Our aim is to find the pressure at which Zr3Hf3Al6C10 (P3m1) has a mean nearest-neighbour distance of 2.145 Å, within 0.002 Å. To this end we carry out a series of PBE calculations in VASP 6.6.1. The only settings at which we can run the calculation are 0, 2.5, 5 and 10 GPa.

The search opens with a run at 5 GPa, which gives 2.127 Å.

To correct a value that is too low, we use the fact that pressure usually brings the atoms closer together. It points to 2.5 GPa as the next setting, for which we find 2.135 Å.

A linear estimate from the last two runs places the target near -0.6 GPa. The nearest setting we can use is 0 GPa, and there the calculation gives 2.144 Å.

That falls within the tolerance, so no further runs are needed, and the search is complete after three runs.